Finding the pressure that gives CdCu2SiSe2S2 (Fmm2) a wanted band gap

Using G0W0@r2SCAN in VASP, the band gap of CdCu2SiSe2S2 (Fmm2) is calculated at several values of the pressure until it comes to 1.447 eV, within 0.007 eV. All structures used here come from an earlier relaxation with HSE06. The calculations are limited to 0, 0.5, 1 and 2 GPa, and no other settings are possible.

Starting at 0 GPa, the value comes out as 1.411 eV. First run: extreme setting, value too low. Only the settings on one side remain, so 1 GPa comes next. Result: 1.485 eV. Drawing a straight line through the last two points puts the target near 0.49 GPa. We run at 0.5 GPa, the closest setting, and get 1.447 eV. The result falls within the tolerance. No further runs are needed.